We want the mean nearest-neighbour distance of Pt2Si (I4/mmm) to be 2.4781 Å, within 0.0020 Å. The question is which pressure gives this. Calculations with PET-OMat-S in UPET answer it. The allowed settings are 0, 2, 4, 6 and 8 GPa. We cannot run a calculation at any other setting.

At 8 GPa, the first calculation gives 2.4565 Å. We have a value that is too low. It is known that pressure usually brings the atoms closer together. This points to 4 GPa as the next setting. That run gives 2.4711 Å. The last two runs define a straight line. On it, the target lies at roughly 2.1 GPa. The closest setting we can use is 2 GPa, which gives 2.4788 Å. This is within the tolerance, so the search ends.